The question now is which of 15 crystals that contain iron has a formation energy of -0.86 eV/atom, to within 0.09 eV/atom. I calculate the formation energy with PBEsol in Quantum ESPRESSO, one candidate at a time.

What I have to start with is the mean atomic mass of each candidate, listed below.

```
candidate  structure  mean atomic mass (u)
FeCo4         I4/mmm                 58.32
MnFeCoNi        P3m1                 57.10
Cr3FeS8          R-3                 39.03
Fe3Co2Pt      P4/mmm                 80.08
YFeNiSi2       I-4m2                 51.92
FeNiPt2        P-6m2                126.17
CaTiFe2O6         R3                 29.56
Sr2CaFeO4       Pmmm                 41.89
Ca2VFeO6      P4/mmm                 28.29
Fe2SO           C2/m                 39.94
AlFeBi2O6        R-3                 59.68
GeFe2O4       spinel                 35.47
Fe4Ni5Pt        P2/m                 71.19
ZnFeO2         P-6m2                 38.31
FeCo5             Cm                 58.42
```

I rely on a pattern seen earlier for crystals that contain iron: those with a higher mean atomic mass mostly show a higher formation energy.

I start with FeCo4, whose formation energy comes out at 0.03 eV/atom.

Too high, then. I move to GeFe2O4, whose mean atomic mass is lower at 35.47 u, and get -1.32 eV/atom.

Drawing a straight line through the two latest points, I expect the target at a mean atomic mass of about 43.26 u. I take Sr2CaFeO4, at 41.89 u, the nearest one left, and obtain -2.27 eV/atom.

The result for Sr2CaFeO4 moved away from the target, against the rule of thumb, so the mean atomic mass is not all that matters. I carry on with the search. Since the value lies below the target, I choose a crystal with a higher mean atomic mass. This is MnFeCoNi (57.10 u), which gives 0.02 eV/atom.

From a linear estimate based on the last two results, the target should lie near a mean atomic mass of 51.26 u. The closest remaining candidate is YFeNiSi2 (51.92 u). It gives -0.83 eV/atom.

The result lies within the tolerance of the target, which makes this the crystal I wanted.